## Setting the band gap of AgHgAsS3 (Cc) by adjusting the biaxial strain in the (010) plane

I search for the biaxial strain in the (010) plane at which the band gap of AgHgAsS3 (Cc) comes to 1.19 eV, accepting a deviation of 0.01 eV. Each run is an LDA calculation in GPAW with local orbitals. All structures were first relaxed with r2SCAN, and I used them as they were. For the calculations, I am limited to -1.6, -0.8, 0, +0.8 and +1.6 %.

Starting at 0 %, I get 1.14 eV. This is too low, and one run does not tell me which way to go, so I try −0.8 %. It gives 1.11 eV. I draw a straight line through the last two results. It meets the target near +1.33 %, so I run at +1.6 %, the closest setting, and get 1.19 eV. With this I have met the target of 1.19 eV after three runs.

All runs from the steps above are listed below in the order I made them.

| strain (%) | band gap (eV) |
|---|---|
| 0 | 1.14 |
| −0.8 | 1.11 |
| 1.6 | 1.19 |